### Finding the pressure that gives Al7As2P3N2 (Cm) the wanted volume per atom

Using GFN1-xTB in tblite, we looked for the pressure at which the volume per atom of Al7As2P3N2 (Cm) comes to 16.966 Å³, allowing a deviation of 0.070 Å³. Calculations are available only at 0, 1.5, 3 and 6 GPa, so the answer is limited to these settings.

At 0 GPa, the starting point, the result is 18.399 Å³.

The value so far is too high, and since pressure lowers the volume per atom, the next run moved to 1.5 GPa, which gave 18.024 Å³.

The last two runs, joined by a straight line, suggest roughly 5.7 GPa, and the nearest setting we could use, 6 GPa, yields 17.013 Å³.

With this the target of 16.966 Å³ is met within the tolerance, and the search is complete.